Target mean nearest-neighbour distance of MnPd (C2/m) and the corresponding pressure

For MnPd (C2/m), the pressure that brings the mean nearest-neighbour distance to 2.621 Å within 0.002 Å was sought through calculations with PBEsol in VASP. Calculations can be performed only at the following settings: 0, 3, 6 and 12 GPa.

At 0 GPa, the first calculation yielded 2.648 Å. Because pressure usually brings the atoms closer together, a value that is too high indicates on which side the next setting should lie. Accordingly, 3 GPa was tried, with a result of 2.634 Å. A straight line through the last two runs reaches the target at about 5.8 GPa. The nearest available setting, 6 GPa, gave 2.621 Å. This result is within the tolerance, so the search was concluded.